Choice of strain along [001] under uniaxial stress for a target transverse strain of MgZn3Cd3O7 (Cm)

Runs with MACE-MPA-0 in MACE determine at which strain along [001] under uniaxial stress the transverse strain of MgZn3Cd3O7 (Cm) comes to −0.232 %, within 0.050 %. The available settings are limited to -1.6, -0.8, +0.8 and +1.6 %.

A first run at +1.6 % gives −0.490 %. As the value is too low and a crystal that is stretched in one direction usually shrinks across it, the next run uses +0.8 %. The result is −0.246 %. The result meets the target of −0.232 % within tolerance, so the search stops here, after two runs.